## Screening films that contain carbon by work function

Which of 10 films that contain carbon has a work function of 4.88 eV, within 0.06 eV? To find out, I calculated the work function with PBEsol in VASP 6.6.1 for one candidate after another. The table below lists the mean nearest-neighbour distance of each candidate, taken from earlier calculations.

| candidate | crystal structure | film | mean nearest-neighbour distance (Å) |
|---|---|---|---|
| Si3Sn2C(010) | Imm2 | 17.7 Å | 2.22 |
| TiNbC2(10-10) | R-3m | 5.4 Å | 2.01 |
| TiNbCN(110) | P4/mmm | 6.5 Å | 2.10 |
| HfTiCN(110) | P4/mmm | 8.9 Å | 2.13 |
| ZrC(001) | rock salt | 18.7 Å | 2.30 |
| Co2C(100) | Pnnm | 4.3 Å | 1.84 |
| Si2C3(001) | C2/m | 12.7 Å | 1.67 |
| Hf3C2N(001) | I4/mmm | 6.9 Å | 2.23 |
| Ta3CN2(010) | Amm2 | 9.2 Å | 2.05 |
| HfTa2C3(10-10) | P-3m1 | 11.0 Å | 2.11 |

Among films that contain carbon, the earlier calculations mostly pair a larger mean nearest-neighbour distance with a smaller work function. I applied this rule only to films that contain carbon when choosing the next candidate.

I calculated TiNbC2(10-10) first. The result was 4.05 eV.

That is too low, so I moved to a crystal with a smaller mean nearest-neighbour distance: Co2C(100), at 1.84 Å. It gave 4.86 eV.

Since this result is within the tolerance, I stopped here. This is the crystal the search was for.